Finding the pressure that gives GeSb2Te2Se2 (Imm2) a chosen lattice parameter a

The pressure is adjusted until the lattice parameter a of GeSb2Te2Se2 (Imm2) lies within 0.01 Å of 5.94 Å. Each run uses SevenNet-l3i5 as implemented in SevenNet. Runs could be carried out at 0, 0.5, 1 and 2 GPa and at no other setting.

The first run, at 1 GPa, gives 5.89 Å. The last result was too low. The correction follows from the fact that pressure usually shortens the lattice parameters. The next run was made at 0.5 GPa. This gave 5.91 Å. Following a straight line through the two latest results, the target should lie near −0.25 GPa. The run is made at 0 GPa and yields 5.94 Å. With this result, the target of 5.94 Å is met within the tolerance. The search is complete.